At which strain along [001] under uniaxial stress does the transverse strain of GaIn2Sb3 (Pm) reach -0.3 %, within 0.1 %? This is answered here by calculations with PBE in VASP 6.6.1. For reference, the available settings are -3, -1.5, +1.5 and +3 %, and no others.

The first run, at +3 %, gives -0.6 %. It is known that a crystal that is stretched in one direction usually shrinks across it. With the current value too low, the next setting to try is -1.5 %, which yields 0.4 %. A straight line through the last two runs reaches the target at about +1.6 %. The nearest available setting is +1.5 %, which gives -0.3 %. The value is now close enough to -0.3 %, and the search ends after three runs.